Screening of crystals that contain phosphorus for a given minimum direct gap

Objective: a minimum direct gap of 2.6 eV ± 0.2 eV among 11 crystals that contain phosphorus. Method: GLLB-SC in GPAW 26.7.0, one candidate per run. Prior to these calculations, all structures had been relaxed with PBEsol. The known mean atomic mass of each candidate is listed below.

```
candidate  structure  mean atomic mass (u)
Sr2PCl          R-3m                  60.4
B6PN5             R3                  13.8
ZnSiP2         I-42d                  38.9
Ga5AsP4           Cm                  54.7
Ga3InP4           Cm                  56.0
GaP             R-3m                  50.3
AlTlAsP         P3m1                  84.3
MgCd2AsP        P3m1                  71.0
Ga2AsP         P-4m2                  61.3
AlPO4            I-4                  20.3
AlGa3P4        P-4m2                  45.0
```

For crystals that contain phosphorus, earlier results link a higher mean atomic mass to a mostly smaller minimum direct gap. The next candidate is chosen on that basis.

The search begins with AlTlAsP, for which the result is 0.6 eV.

The value falls short of the target. Next is Ga2AsP, which has a lower mean atomic mass (61.3 u). Result: 1.9 eV.

A straight line through the two latest points meets the target near a mean atomic mass of 48.9 u, so GaP (50.3 u) is chosen. Result: 1.9 eV.

This is too low, so a crystal with a lower mean atomic mass is next: AlGa3P4, with 45.0 u. It gives 2.6 eV.

The value agrees with 2.6 eV within tolerance, which identifies this crystal as the one being searched for.